# The lattice parameter a across crystals of space group P-43m and the choice of a candidate

Which of 13 crystals of space group P-43m has a lattice parameter a of 5.596 Å, to within 0.050 Å? To answer this, the lattice parameter a is calculated candidate by candidate with optB88-vdW, using SIESTA.

For every candidate the mean atomic mass is known in advance, and it is given in the table below.

```
candidate  mean atomic mass (u)
Al3InAs4                   61.9
Be4Se3S                    38.1
Al3InN4                    31.5
Ga4SbP3                    61.7
LiAg3Cl4                   59.0
VCu3Se4                    69.7
Al3InP4                    40.0
CuAg3Cl4                   66.1
In4SbAs3                  100.7
Ag3AuCl4                   82.8
Al3InSb4                   85.4
Mg3ZnS4                    33.3
Al4Sb3P                    63.0
```

For crystals of space group P-43m, earlier results indicate that a higher mean atomic mass mostly comes with a larger lattice parameter a, so the next candidate is picked accordingly. We begin with In4SbAs3, and the calculation gives 6.325 Å. Since the result lies above the target, we turn to a crystal with a lower mean atomic mass, namely VCu3Se4 at 69.7 u. It gives 5.601 Å. With this value inside the tolerance, the crystal sought has been found, and the search ends after two runs.